Finding the pressure that gives Y3AlO6 (R3) the volume per atom we want

The question here is simple: which pressure gives Y3AlO6 (R3) a volume per atom of 12.1 Å³, to within 0.1 Å³? We answer it step by step with MACE-MPA-0 calculations in MACE 0.3.16. Runs are possible at 0, 3, 6, 9 and 12 GPa, and at no other settings in between or beyond these.

Our first calculation is at 0 GPa. The result is 13.0 Å³. So far the value is too high. Since pressure lowers the volume per atom, the next setting to try is 6 GPa, which gives 12.5 Å³.

Fitting a straight line to the last two runs puts the target at about 10.8 GPa. Running at the nearest available setting, 12 GPa, we obtain 12.1 Å³. That falls within the tolerance, and the search is complete.